I looked for the biaxial strain in the (0001) plane that brings the strain normal to the plane of BiSb3Te5Se (R3m) to 2.8 %, within 0.3 %, using MACE-MPA-0+D3(BJ) in MACE 0.3.16 and trying one setting after another. Bear in mind that the calculations can be set up at -2, -1, +1 and +2 % and at no other settings.

To begin with I tried −1 %, which gave 1.3 %. Since the value was too low and a crystal that is stretched in a plane usually gets thinner across it, the sensible next step was −2 %. It gave 2.6 %. Since this lies within the tolerance, the search was complete after two runs.